Calculations with PBE in the unnamed code are used to find the strain along [100] under uniaxial stress that brings the volume per atom of TiNbAl6 (Cmmm) to 15.97 Å³ within 0.01 Å³. Only the following settings can be evaluated: -1.5, -1, -0.5 and 0 %.

The first run, at 0 %, gives 15.99 Å³. With the result too high, the next setting is chosen on the side indicated by physics: stretching a crystal usually gives it more volume. The run at -0.5 % returns 15.93 Å³. The neighbouring settings -0.5 % and 0 % give results on either side of 15.97 Å³, and both miss the tolerance. The best available setting is therefore 0 %, with 15.99 Å³. On a straight line between the two results, the target corresponds to about -0.17 %.